# Search among elemental crystals for a given longitudinal speed of sound

Target: longitudinal speed of sound of 2.73 km/s, within 0.10 km/s, among 11 elemental crystals. Method SevenNet-0, program SevenNet, one candidate per run.

From earlier calculations, the mean nearest-neighbour distance is available for every candidate. These values are tabulated below.

```
candidate,mean nearest-neighbour distance (Å)
Fe (fcc),2.47
Al (fcc),2.86
Au (fcc),2.95
Ge (diamond),2.49
Rh (fcc),2.72
Bi (Pm-3m),3.28
Sb (bcc),3.28
Al (hcp),2.85
Ir (fcc),2.74
Ti (hcp),2.89
Ag (fcc),2.95
```

For elemental crystals, a larger mean nearest-neighbour distance has mostly been found together with a lower longitudinal speed of sound in earlier results. The next candidate was selected on this basis.

1. The first candidate is Rh. Its longitudinal speed of sound comes out as 5.30 km/s.
2. Too high. Next is Bi, whose mean nearest-neighbour distance is larger (3.28 Å). Result: 2.67 km/s.

This matches the target within the tolerance, and the search ends with this crystal.